Selecting crystals that contain tin by band gap

Among 14 crystals that contain tin, one with a band gap of 2.393 eV within 0.100 eV is sought. HSE06 calculations in VASP treat one candidate at a time. All crystal structures are those relaxed with PBEsol before the present runs. The candidates and their mean atomic masses, known in advance:

\begin{tabular}{lrr}
\hline
candidate & structure & mean atomic mass (u) \\
\hline
CsLiSnN2 & P-4m2 & 57 \\
Ba2SnO4 & I4/mmm & 65 \\
Sn2SeS & P2\_1/c & 87 \\
CdCu4HgSn2Te8 & Amm2 & 114 \\
Sn4PbTe5 & I4/mmm & 132 \\
TiGe2SnO6 & P4/mmm & 41 \\
HfSnSe2S2 & P1 & 87 \\
Ge2SnS3 & Immm & 60 \\
SnPb3Se4 & Pm-3m & 132 \\
Ge3Sn2Se2S3 & Cm & 71 \\
Mg2SnS3 & Immm & 44 \\
Si3Ge5Sn2 & C2 & 68 \\
ZrTiSnPbO6 & Imm2 & 56 \\
TiGe2SnO8 & Cmmm & 37 \\
\hline
\end{tabular}

Within crystals that contain tin, earlier data link a higher mean atomic mass with a smaller band gap in most cases. This guides the choice, and the rule is not applied beyond crystals that contain tin.

A first calculation for Mg2SnS3 yields 1.421 eV. Below target, so a lower mean atomic mass is needed. TiGe2SnO8, at 37 u, gives 3.548 eV. A straight line through the last two results puts the target at a mean atomic mass of about 41 u. TiGe2SnO6 comes nearest among those left (41 u) and gives 2.798 eV. Search result: none. The expected mean atomic mass lies between 41 u and 44 u, according to the search rule and the values computed so far. None of the untried candidates has a mean atomic mass in this range. The closest value, 2.798 eV, belongs to TiGe2SnO6.